Target: a mean nearest-neighbour distance of 1.965 Å for MgScGaO4 (R3m), within 0.001 Å. The biaxial strain in the (0001) plane is varied. Runs use PET-OMAD-S in UPET. Runs are available only at -1.6, -0.8, 0, +0.8 and +1.6 %.

Run 1 at 0 % gives 1.972 Å. Current value: too high. It is known that stretching a crystal usually moves its atoms apart. That points to -1.6 %, which gives 1.959 Å. A straight line through the two latest runs meets the target at about -0.86 %. At -0.8 %, the nearest setting, the run gives 1.965 Å. That is close enough to 1.965 Å. Search done after three runs.